**Setting the shear modulus of VZn3 (Cu3Au type) by pressure**

For VZn3 (Cu3Au type), the pressure is varied until the shear modulus lies within 0.7 GPa of 88.3 GPa. The shear modulus at each setting is calculated with PBEsol in VASP. Runs are available only at 0, 2, 4 and 8 GPa.

We begin at 0 GPa and obtain 75.0 GPa. With the first run at an end of the range and its result too low, the remaining candidates lie on one side. 2 GPa is run next and gives 78.6 GPa. From the last two runs, a straight line places the target at roughly 7.4 GPa, so the nearest available setting, 8 GPa, is run next and gives 88.3 GPa. This is within the tolerance, and the search ends.